The aim was a density of states near the Fermi level of 1.15 states/eV per atom for Ta2Co (I4/mcm), within 0.01 states/eV per atom, by varying the thickness of a film with (101) faces. Calculations used PBE in VASP. Only 3.9, 5.8, 7.7 and 9.7 Å are available as settings for the runs.

A first calculation at 3.9 Å yields 1.30 states/eV per atom.

An extreme setting was tried first. It gave a value that was too high, which left settings on one side only. The second run, with 7.7 Å, gave 1.15 states/eV per atom. The target was 1.15 states/eV per atom, and this result is within the tolerance. The search ended after two runs.